## A crystal with the wanted ionisation energy, picked from films with (001) faces

We want a crystal with an ionisation energy of 6.5 eV, within 0.1 eV, from a list of 11 films with (001) faces. Method: PBE, program: CP2K, one candidate per run.

Each candidate's mean nearest-neighbour distance is known from previous calculations and listed below.

\begin{tabular}{lrrr}
\hline
candidate & crystal structure & film & mean nearest-neighbour distance (Å) \\
\hline
Ag4WO4(001) & I4/mmm & 9.7 Å & 2.1190 \\
ZrO2(001) & rutile & 6.5 Å & 1.9629 \\
ScTaO4(001) & P2/c & 5.2 Å & 1.8929 \\
Co2SbAsS2(001) & P2\_1 & 5.7 Å & 2.2651 \\
SrO(001) & rock salt & 15.6 Å & 2.5599 \\
Sr2Ca3Br10(001) & – & 11 Å, Sr at the surface & 2.9256 \\
CaWO4(001) & I4\_1/a & 11.5 Å & 1.8970 \\
ZrGeO4(001) & I4\_1/a & 7.9 Å & 1.8565 \\
Hg(001) & bcc & 5.7 Å & 3.4910 \\
LaTaO4(001) & C2/m & 14.2 Å & 1.9981 \\
HfO2(001) & I4\_1/amd & 7.8 Å & 2.0580 \\
\hline
\end{tabular}

In earlier results for films with (001) faces, those with a larger mean nearest-neighbour distance mostly showed a lower ionisation energy. So we lean on the mean nearest-neighbour distance when choosing.

Co2SbAsS2(001) goes first and gives 4.5 eV.

That falls short. Trying a smaller mean nearest-neighbour distance with ZrGeO4(001) (1.8565 Å) gives 7.5 eV.

Drawing a straight line through the two latest points suggests a mean nearest-neighbour distance near 1.9927 Å. So next is LaTaO4(001) (1.9981 Å): 5.9 eV.

A straight line through the last two results puts the target at a mean nearest-neighbour distance of about 1.9450 Å. Of those left, ZrO2(001) (1.9629 Å) is closest, and it gives 6.5 eV.

That matches 6.5 eV within the tolerance, so this is our crystal.